Search over share of Ca replaced by Mg for the lattice parameter a of Ca3N2 (R-3c)

Task: find the share of Ca replaced by Mg at which the lattice parameter a of Ca3N2 (R-3c) reaches 5.51 Å, within 0.04 Å. Calculations with LDA in CP2K. Runs are available only at 0, 50, 83.3 and 100 %.

Run 1, at 50 %: 5.76 Å. Value too high. Probe at 100 % to find the direction: 5.37 Å. A line through the last two results gives about 82 %. Nearest setting is 83.3 %, result 5.51 Å. This is within the tolerance around the target of 5.51 Å, so the search ends here after three runs.

Table of runs, in the sequence in which they were carried out:

| share replaced (%) | a (Å) |
|---|---|
| 50 | 5.76 |
| 100 | 5.37 |
| 83.3 | 5.51 |